### The strain along [100] under uniaxial stress needed for a set density of states near the Fermi level of Fe6CoNi2Pd (P4mm)

For Fe6CoNi2Pd (P4mm), find the strain along [100] under uniaxial stress that gives a density of states near the Fermi level of 0.899 states/eV per atom, within 0.005 states/eV per atom. Method PBEsol, program VASP. Runs are possible only at -3, -1.5, 0, +1.5 and +3 %.

The first setting, 0 %, gives 0.934 states/eV per atom. Above target, direction unknown. Second run at −3 %: 0.899 states/eV per atom. The target of 0.899 states/eV per atom is met within tolerance, so the search stops here.